# Search for a target electron affinity among films with (10-10) faces that contain germanium

Which of 9 films with (10-10) faces that contain germanium has an electron affinity of 3.881 eV, within 0.090 eV? The electron affinity is calculated with PBEsol in GPAW, one candidate at a time. Earlier calculations provide the band gap of all candidates. They are listed here.

| candidate | crystal structure | film | band gap (eV) |
|---|---|---|---|
| SiGe5C6(10-10) | P31m | 14.3 Å | 0.295 |
| SiGe3(10-10) | P6_3mc | 13.7 Å, H-capped | 0.566 |
| Ge3Sn(10-10) | P-3m1 | 7.2 Å, H-capped | 0.598 |
| K2GeF6(10-10) | P-3m1 | 14.6 Å | 5.973 |
| GeC(10-10) | wurtzite | 11.2 Å, H-capped | 2.510 |
| Ge(10-10) | P6_3/mmc | 17.3 Å, H-capped | 0.314 |
| GeSn(10-10) | P-3m1 | 3.7 Å, H-capped | 0.412 |
| SiGe(10-10) | P6_3mc | 10.2 Å, H-capped | 0.645 |
| SiGe2Sn(10-10) | P6_3mc | 3.6 Å, H-capped | 1.171 |

Among films with (10-10) faces that contain germanium, a larger band gap has mostly gone with a smaller electron affinity in earlier results. The search uses this to pick the next candidate. For SiGe2Sn(10-10), the first candidate, the electron affinity comes out as 3.632 eV. This is too low, so a crystal with a smaller band gap is next: SiGe(10-10), at 0.645 eV. It gives 3.759 eV. With the value too low, the next candidate is GeSn(10-10), with a smaller band gap (0.412 eV). It yields 4.049 eV. The target lies below this value, so Ge3Sn(10-10), at a larger band gap of 0.598 eV, is calculated next: 3.818 eV. The search ends with this crystal, which meets the target of 3.881 eV after four runs.